I used PET-MAD-S 1.6+D3(BJ) in UPET 0.3.1 to find which of 9 crystals of space group R3m reaches a Debye temperature of 218 K. The tolerance was 10 K, and each run covered one candidate.

Below is the mean atomic mass of each candidate, known before the search.

| candidate | mean atomic mass (u) |
|---|---|
| ZnCd3TeS3 | 78.3 |
| Al7Sb4P3 | 54.9 |
| Y2ScInN4 | 49.2 |
| GaInAs2 | 83.6 |
| ZnInAsSe | 83.5 |
| Al4SbAs3 | 56.8 |
| AlGa3TlSb5 | 104.9 |
| Al5Sb2P3 | 47.1 |
| ZrSiC2 | 35.8 |

Earlier results tell us something about crystals of space group R3m. When the mean atomic mass is higher, the Debye temperature is mostly lower. I relied on that.

The search began with Al7Sb4P3. That gives 342 K. The value is too high. Next came ZnCd3TeS3, with a higher mean atomic mass of 78.3 u. That gives 215 K. That matches the target of 218 K. The search ends with this crystal, after two runs.